Using PBEsol in VASP, we determined the biaxial strain in the (001) plane required for the mean nearest-neighbour distance of MgZn2Be2O5 (Cm) to equal 1.7628 Å within 0.0020 Å. Runs are available at -3, -1.5, 0, +1.5 and +3 % and at no other settings.

The first calculation, at −1.5 %, gave 1.7520 Å. The value obtained so far was too low. Since stretching a crystal usually moves its atoms apart, the next run used +1.5 %, which gave 1.7674 Å. A straight line through the last two points reaches the target at about +0.6 %. The nearest available setting is 0 %, which gave 1.7596 Å. No setting met the tolerance. The target of 1.7628 Å lies between the results for 0 % and +1.5 %, which are neighbouring settings, but neither result is close enough. The nearer of the two is 0 %, with 1.7596 Å, and linear interpolation between them places the target at about +0.6 %.